The task is to find the biaxial strain in the (110) plane at which Li2S (antifluorite) has a density of 1.694 g/cm³, within 0.006 g/cm³. The runs use PBEsol in GPAW 26.7.0. The set of possible settings is fixed. It consists of -1.5, 0, +1.5 and +3 %.

The search begins at 0 %, with a result of 1.655 g/cm³. Because stretching a crystal usually lowers its density and the current value is too low, the next setting to try is -1.5 %. This yields 1.693 g/cm³. That meets the tolerance, and the search stops after two runs.